# Finding the biaxial strain in the (0001) plane that gives Al3As2P (P3m1) a target in-plane stress

At what biaxial strain in the (0001) plane does Al3As2P (P3m1) reach an in-plane stress of 2.75 GPa, to within 0.40 GPa? To find out, we run PBEsol calculations in VASP 6.6.1 at several settings. The set of settings that can be run is fixed to -2.4, -1.2, +1.2 and +2.4 %.

Running at -2.4 % first, we obtain -4.31 GPa. The current result is too low. It is known that more stretching needs more tensile stress, so the search continues with +1.2 %. This gives 1.94 GPa. The last step went the right way but not far enough, so we go further, to +2.4 %. It gives 3.73 GPa. The search ends without a match. The target 2.75 GPa lies between the results for +1.2 % and +2.4 %, which are neighbouring settings, but neither result is within the tolerance. The closest is +1.2 %, with 1.94 GPa. A straight line between the two results reaches the target at about +1.7 %.